The task is to find the biaxial strain in the (0001) plane at which the minimum direct gap of SnC (wurtzite) reaches 2.10 eV, within 0.01 eV. Calculations with PBE0@PBE in GPAW answer this. These calculations start from structures relaxed with PBE. Calculations are available only at -0.75, 0, +0.75 and +1.5 %.

At +1.5 %, the first run gives 2.01 eV.

A value that is too low came from the first run. That run used a setting at the end of the range. The remaining candidates all lie on one side. +0.75 % comes next. The result is 2.10 eV. The target of 2.10 eV is reached within the tolerance. The search ends after two runs.